We sought the pressure at which the mean nearest-neighbour distance of InB5N6 (P-62m) reaches 1.519 Å to within 0.001 Å, using rev-vdW-DF2 calculations in VASP 6.6.1. Runs are available at 0, 2, 4 and 6 GPa and at no other settings.

An initial calculation at 4 GPa returned 1.514 Å.

It is known that pressure usually brings the atoms closer together. With the current value too low, the search moved to 2 GPa, where the result was 1.517 Å.

The last two results, joined by a straight line, point to about 0.7 GPa. A calculation at the nearest available setting, 0 GPa, gave 1.520 Å.

The result is within the tolerance, and no further runs were needed. In total the search took three runs.

All of the runs discussed so far are collected in the following table, in the sequence in which they were performed.

```
pressure (GPa),mean nearest-neighbour distance (Å)
4,1.514
2,1.517
0,1.520
```